The target is a formation energy of −0.51 eV/atom, within 0.04 eV/atom, among 10 crystals that contain iodine. Each candidate is calculated in turn with PET-OMat-S+D3(BJ), using UPET 0.3.1. From earlier calculations, the volume per atom of every candidate is already known:

| candidate | structure | volume per atom (Å³) |
|---|---|---|
| LaAsI6 | R3 | 41.055 |
| Cs2SnPbI6 | P4/m | 47.186 |
| KBaI3 | P4/mbm | 53.374 |
| SbSeI | Pnma | 30.738 |
| MgPb3I8 | P2/m | 39.730 |
| Mg2PbI3Br3 | Pm | 32.618 |
| SnPbI6 | R3 | 40.947 |
| Bi2SbAsS4I4 | Pm | 28.922 |
| MgB2I8 | P-3m1 | 38.669 |
| SbI3 | R-3 | 40.355 |

Among crystals that contain iodine, a larger volume per atom has mostly gone with a lower formation energy in earlier results, and the search uses this to choose.

The first candidate is LaAsI6, with a formation energy of −1.16 eV/atom. The value is below the target. A candidate with a smaller volume per atom, SbSeI at 30.738 Å³, gives −0.48 eV/atom. Here the crystal that was looked for is found, and no further candidates are needed.